# ScGaIn2O6 (R3): choice of strain along [1-100] under uniaxial stress for a target band gap

This entry looks for the strain along [1-100] under uniaxial stress at which ScGaIn2O6 (R3) has a band gap of 2.401 eV, within 0.008 eV. The runs use PBEsol in VASP. The choice of setting is limited to -2, -1, 0, +1 and +2 %.

The first run, at 0 %, gives 2.419 eV. The result is too high. With only one point, the direction is unknown. A second run at -1 % gives 2.433 eV. A straight line through the last two runs reaches the target at about +1.3 %. The nearest available setting is +1 %. It gives 2.381 eV. The target of 2.401 eV is bracketed by 0 % and +1 %. These are adjacent settings. Neither result lies within the tolerance. 0 % gives the closest value, 2.419 eV. On a straight line between the two, the target is reached at about +0.5 %.